This section searches 12 crystals that contain vanadium for one with a bulk modulus of 188 GPa within 6 GPa. Each candidate's bulk modulus is calculated in turn with PET-OMat-S, using UPET 0.3.1.

The candidates and their volume per atom, as obtained in earlier calculations, are tabulated below.

| candidate | structure | volume per atom (Å³) |
|---|---|---|
| VPt2 | Immm | 14.7 |
| Nb2VRe | P2/m | 16.2 |
| Li2VAlO4 | Pmmn | 10.2 |
| VNiPd | Imm2 | 13.0 |
| Ti2V2PdSi3 | Pmmm | 13.9 |
| HfV | WC type | 18.3 |
| Ti5VN6 | C2/m | 9.5 |
| ZrV2Co2 | I4/mmm | 14.8 |
| Ta2VN3 | Pmn2_1 | 10.2 |
| VCo2Ni2Mo | C2 | 11.8 |
| VCo2MoAs4 | P-6m2 | 14.9 |
| V3Al3As8 | R3 | 25.4 |

The choice is guided by earlier results for crystals that contain vanadium, in which a larger volume per atom usually accompanies a lower bulk modulus.

1. V3Al3As8 is taken first, and its bulk modulus is 49 GPa.
2. This is too low, so a crystal with a smaller volume per atom comes next: HfV, whose volume per atom is 18.3 Å³. It gives 111 GPa.
3. Drawing a straight line through the two latest results gives a volume per atom of about 9.5 Å³. Ti5VN6, with 9.5 Å³, is the nearest of those remaining and gives 272 GPa.
4. A straight line through the two most recent results gives an estimated volume per atom of 14.1 Å³ for the target. Ti2V2PdSi3, whose volume per atom of 13.9 Å³ is the nearest available, gives 156 GPa.
5. Linear estimate from the last two results: volume per atom about 12.7 Å³. Closest remaining candidate: VNiPd, at 13.0 Å³. Result: 190 GPa.

This crystal is therefore the one being looked for.